Search over shear strain between [1-100] and [0001] for a prescribed band gap of BN (wurtzite)

This section describes a search for the shear strain between [1-100] and [0001] at which the calculated band gap of BN (wurtzite) equals 7.665 eV within 0.010 eV. All runs used GLLB-SC as implemented in GPAW. The crystal structures had previously been relaxed with PBEsol. Runs are available at 0, +1.5, +3 and +4.5 % and at no other settings.

Starting at 0 %, we obtain 7.714 eV. Since the first run was made at an extreme setting and the value obtained was too high, the remaining settings all lie on one side. Of these, +3 % is the next, and it gives 7.636 eV.

A straight line through the last two runs reaches the target at about +1.9 %. The nearest available setting is +1.5 %, which gives 7.689 eV. No available setting meets the tolerance. The target, 7.665 eV, lies between the results for the neighbouring settings +1.5 % and +3 %, of which +1.5 % comes closer, at 7.689 eV. Interpolating linearly between them places the target at approximately +2.2 %.